### Finding the biaxial strain in the (0001) plane that gives BN (P6_3/mmc) a chosen minimum direct gap

This section searches for the biaxial strain in the (0001) plane that brings the minimum direct gap of BN (P6_3/mmc) to 3.48 eV, to within 0.01 eV, using LDA calculations in CP2K. Only the settings -0.75, 0, +0.75 and +1.5 % are available for runs.

At 0 %, the first run yields 3.44 eV. The value is too low, but one run alone does not show the direction. A run at -0.75 % follows and gives 3.50 eV. Neither of the adjacent settings -0.75 % and 0 % gives a result within the tolerance, although the target of 3.48 eV lies between them. The nearer one is -0.75 %, with 3.50 eV. If the result varied linearly between them, the target would be reached at about -0.50 %.